### What biaxial strain in the (100) plane gives Sr2HfTiO6 (Pmm2) the strain normal to the plane we want?

At which biaxial strain in the (100) plane does the strain normal to the plane of Sr2HfTiO6 (Pmm2) reach 1.7 %, give or take 0.2 %? Calculations with PBEsol in VASP 6.6.1 can answer that. Runs are possible at -3, -1.5, +1.5 and +3 %, and at no other settings.

The search opens at -1.5 %, with a result of 0.8 %. Physics gives a clear hint here, since a crystal that is stretched in a plane usually gets thinner across it. As the value so far is too low, the next step is -3 %, which yields 1.6 %. This is close enough to the target of 1.7 %, and the search stops.